Calculations with LDA, performed in SIESTA 5.4.2 for one candidate at a time, are used to find which of 15 crystals of two elements has a density of 17.8 g/cm³ to within 0.4 g/cm³.

The candidates are listed below together with their mean atomic mass, which is known beforehand.

| candidate | mean atomic mass (u) |
|---|---|
| HfZn2 (cubic Laves) | 103.1 |
| HfAl3 (I4/mmm) | 64.9 |
| WS2 (P6_3/mmc) | 82.7 |
| Nb3Br8 (R-3m) | 83.5 |
| CoSi2 (I4/mmm) | 38.4 |
| InS (wurtzite) | 73.4 |
| In2O3 (Pbcn) | 55.5 |
| InPd (CsCl type) | 110.6 |
| ZrPt (Cmcm) | 143.2 |
| AlPt3 (Cu3Au type) | 153.1 |
| NiRu (R-3m) | 79.9 |
| Al2S3 (P-3m1) | 30.0 |
| NbW (Cmmm) | 138.4 |
| ZnS (NiAs type) | 48.7 |
| PbO (rock salt) | 111.6 |

Among crystals of two elements, a higher mean atomic mass has in earlier results mostly gone with a higher density, and the selection is guided accordingly.

The first candidate is NbW, with a calculated density of 14.2 g/cm³.

The value is below the target. A higher mean atomic mass is therefore sought, and AlPt3 (153.1 u) is calculated next, giving 17.8 g/cm³.

The calculation for AlPt3 gives 17.8 g/cm³, which meets the target. The search thus ends after two runs.